We search 12 crystals that contain indium for one with a formation energy of −0.45 eV/atom, within 0.09 eV/atom, and calculate each candidate in turn with PBE in Quantum ESPRESSO 7.5. Earlier calculations give the mean nearest-neighbour distance for every candidate, as the following table shows.

```
candidate  structure  mean nearest-neighbour distance (Å)
In5Sb4N          R3m                                2.665
AlIn2N3        P-3m1                                2.221
Al2GaInP4         Cm                                2.397
InSe       NiAs type                                2.975
Al4GaInN6         Cm                                1.925
InNiAg      P6_3/mmc                                2.698
In3SbP2         P3m1                                2.622
InB2Sb3         P3m1                                2.401
AlIn2BO6         R32                                1.673
InBTeF4        F-43m                                1.924
Sc4GaInN6       Pmmn                                2.204
LaInPdO4        I4mm                                2.170
```

We choose candidates using a trend from earlier results for crystals that contain indium: where the mean nearest-neighbour distance is larger, the formation energy is mostly higher.

For InB2Sb3, the first candidate, we get 0.38 eV/atom.

The result is too high. Next comes Al4GaInN6, whose mean nearest-neighbour distance is smaller at 1.925 Å, and it yields −0.94 eV/atom.

A straight line through the last two results puts the target at a mean nearest-neighbour distance of about 2.102 Å. Of the crystals left, LaInPdO4 comes nearest, with 2.170 Å. It gives −1.69 eV/atom.

The result for LaInPdO4 moves away from the target, against the rule of thumb, so the mean nearest-neighbour distance does not decide everything. Since the value is too low, we try Al2GaInP4, which has a larger mean nearest-neighbour distance (2.397 Å). It gives −0.47 eV/atom.

That makes this crystal the one we want, and we stop here.